The aim was to find the biaxial strain in the (001) plane that brings the volume per atom of EuCo2Si2 (I4/mmm) to 15.21 Å³, within 0.02 Å³. I calculated it with PBE in VASP. Only the settings -3, -2, -1 and 0 % are open to calculation here.

I started at 0 %, which gives 15.38 Å³. The current value is too high. From physics, stretching a crystal usually gives it more volume. The next setting is therefore −2 %, and there the value is 15.07 Å³. A straight line through the last two runs reaches the target at about −1.1 %. The nearest setting available is −1 %, which gives 15.22 Å³. The result meets the target of 15.21 Å³ within the tolerance, so the search ends after three runs.

All runs are collected in the following table in the order in which they were carried out.

| strain (%) | volume per atom (Å³) |
|---|---|
| 0 | 15.38 |
| −2 | 15.07 |
| −1 | 15.22 |